# Protocol: the pressure needed for a target lattice parameter c of AlFeBi2O6 (C2/m)

Using SIESTA with AM05, I determine at which pressure the lattice parameter c of AlFeBi2O6 (C2/m) is 7.5299 Å, to within 0.0050 Å. The set of settings I can compute is fixed to 0, 2, 4 and 8 GPa, and no other setting can be checked.

I start at 0 GPa. The result is 7.6344 Å.

So far the value is too high. It is known that pressure usually shortens the lattice parameters. I therefore choose 2 GPa as the next setting and obtain 7.6062 Å.

A straight line through the last two runs reaches the target at about 7.4 GPa. The nearest available setting is 8 GPa, which gives 7.5274 Å.

That meets the target of 7.5299 Å within the tolerance, and the search ends after three runs.

I list the complete sequence of runs below, in the order in which I performed them.

| pressure (GPa) | c (Å) |
|---|---|
| 0 | 7.6344 |
| 2 | 7.6062 |
| 8 | 7.5274 |